We look for the share of Si replaced by Sn that brings the estimated Vickers hardness of Si3Ge7 (Imm2) to 7.3 GPa, within 0.1 GPa, using PET-OMat-S calculations in UPET. Only the settings 0, 33.3, 66.7 and 100 % are available for runs.

At 33.3 % the first run gives 6.2 GPa.

Since the value is too low and the direction is not yet known, the next run is at 100 %. It gives 4.9 GPa.

The change moved away from the target, so the next run is on the other side, at 0 %. It gives 7.3 GPa.

The target 7.3 GPa is met within the tolerance, and the search ends.